# Crystals that contain niobium: search for a set formation energy

The aim was to find which of 11 crystals that contain niobium had a formation energy of -0.558 eV/atom, within 0.100 eV/atom. The formation energy was calculated with r2SCAN in the unnamed plane-wave code, one candidate at a time. Values of the mean nearest-neighbour distance, taken from earlier calculations, were available for all candidates and are listed below.

```
candidate	mean nearest-neighbour distance (Å)
TaNbCoRu5 (Immm)	2.711
TaNbBi2 (Imm2)	2.870
Hf5NbC3 (P31m)	2.245
Nb3In (Pm-3n)	2.733
NbC (WC type)	2.273
HfTi2NbN4 (P4/mmm)	2.148
Lu3NbO7 (Pnma)	2.066
BaSrTiNbO6 (Pmmm)	2.168
BaNb6O16 (Amm2)	1.971
Nb3Al2Mo3 (R32)	2.602
ZrTaNbSi6 (P2)	2.592
```

Among crystals that contain niobium, a larger mean nearest-neighbour distance had mostly gone with a higher formation energy in earlier results, and the candidates were chosen accordingly.

The search started with BaSrTiNbO6, for which the result was -3.280 eV/atom. This was too low, so a crystal with a larger mean nearest-neighbour distance came next: Nb3In, with 2.733 Å. It gave -0.052 eV/atom. From the last two results, a straight line gave a mean nearest-neighbour distance of roughly 2.644 Å for the target. Nb3Al2Mo3, with 2.602 Å, was nearest among those left and gave -0.259 eV/atom. This was too high, so a crystal with a smaller mean nearest-neighbour distance came next: ZrTaNbSi6, with 2.592 Å. It gave -0.502 eV/atom. This crystal met the tolerance, and the search stopped after four runs.